The aim is to find the shear strain between [001] and [110] at which SiO2 (P4_12_12) attains a band gap of 7.397 eV (tolerance 0.006 eV). Calculations with HSE06 in VASP 6.6.1 are used to answer this. Results can be obtained at 0, +1.5, +3 and +4.5 %. Intermediate or additional settings are not available.

The run at +3 % returns 7.382 eV. The first value lies below the target. To determine which way to proceed, a second calculation is made at +1.5 %, giving 7.411 eV. The search ends without a suitable setting. Settings +1.5 % and +3 % are adjacent and bracket the target of 7.397 eV, but both results fall outside the tolerance. Of the two, +1.5 % comes closest, at 7.411 eV. A straight line between them would meet the target near +2.2 %.